There are 10 crystals that contain copper to choose from. We look for one with a degree of spin polarisation near the Fermi level of 99.0 %, within 2.0 %. The degree of spin polarisation near the Fermi level is calculated with PBE in GPAW, one candidate at a time. The table below lists the volume per atom of each candidate from earlier calculations.

| candidate | structure | volume per atom (Å³) |
|---|---|---|
| CuRh | WC type | 13.404 |
| CoCuAg2 | P-6m2 | 14.816 |
| Ni3Cu | Pmmm | 11.144 |
| CdCuGe2O6 | R3 | 11.018 |
| ScMn2CuS4 | P4/mmm | 16.177 |
| TiCoCuPt | P4mm | 13.497 |
| YFeCu | Imma | 16.516 |
| CoNiCu2 | Pmm2 | 11.441 |
| Co7Cu | P4/mmm | 11.102 |
| AlCoCuIr | F-43m | 12.732 |

Earlier results for crystals that contain copper show a trend. Those with a larger volume per atom mostly have a lower degree of spin polarisation near the Fermi level. We use this to choose the next candidate.

The first calculation is for ScMn2CuS4. It gives 32.8 %.

The last result is too low. We therefore try CdCuGe2O6, whose volume per atom of 11.018 Å³ is smaller. This gives 99.9 %.

The value agrees with 99.0 % within the tolerance. So this crystal is the one we wanted.